The question is which of 8 films with (11-20) faces that contain sulfur has an ionisation energy of 5.18 eV, within 0.06 eV. The ionisation energy is calculated for one candidate at a time with AM05 in SIESTA.

Each candidate has a mean nearest-neighbour distance from earlier calculations. These values are collected in the table.

```
candidate           crystal structure                   film  mean nearest-neighbour distance (Å)
ZnHgS2(11-20)                     R3m                  4.0 Å                                 2.33
Zn3Cd2S5(11-20)                   R3m                  3.9 Å                                 2.31
ZnCd2SeS2(11-20)                 P3m1                  4.1 Å                                 2.39
KYS2(11-20)                      R-3m                  8.1 Å                                 2.75
Hg2TeS(11-20)                     R3m                  4.4 Å                                 2.56
NaBiSeS(11-20)                    R3m                  4.1 Å                                 2.64
Cd2SeS(11-20)                    P3m1                  8.4 Å                                 2.53
Cd3Hg3Te2S4(11-20)                  –  7 Å, S at the surface                                 2.64
```

The choice of candidate follows a rule for films with (11-20) faces that contain sulfur. In earlier results, a larger mean nearest-neighbour distance mostly came with a lower ionisation energy.

The search starts with ZnCd2SeS2(11-20). The result is 5.84 eV. The target is lower. Hence Hg2TeS(11-20) is tried, whose mean nearest-neighbour distance is larger at 2.56 Å. Its value is 5.20 eV. With this result the search is complete after two runs. This crystal is the answer.